### Locating the pressure that yields a desired density for Sr2NbRuO6 (P4/mmm)

Using the unnamed code with PBEsol, we search for the pressure that brings the density of Sr2NbRuO6 (P4/mmm) to 6.262 g/cm³ within 0.007 g/cm³. Calculations are available only at 0, 1.5, 3 and 4.5 GPa.

We start at 0 GPa and obtain 6.218 g/cm³. 3 GPa is chosen next because the value is too low and pressure raises the density. This run gives 6.313 g/cm³. A straight line through the last two runs reaches the target at about 1.4 GPa. The nearest available setting, 1.5 GPa, gives 6.266 g/cm³. This lies within the tolerance, and the search ends after three runs.